The question for ZrMoN2 (R-3m) is which pressure gives a Fermi velocity of 5.22 ×10⁵ m/s within 0.02 ×10⁵ m/s. Runs with WC in FLEUR settle it. Structures used here come from earlier relaxations with r2SCAN. The available runs cover 0, 5, 10 and 20 GPa and no other settings.

The first run, at 0 GPa, gives 4.87 ×10⁵ m/s.

Run one was made at the edge of the available settings. Its value was too low, which leaves settings on one side only. Setting 10 GPa comes next and gives 5.05 ×10⁵ m/s.

Drawing a straight line through the last two points gives about 19.4 GPa. The nearest setting we can use, 20 GPa, yields 5.21 ×10⁵ m/s.

With this, the target is met and the search is complete.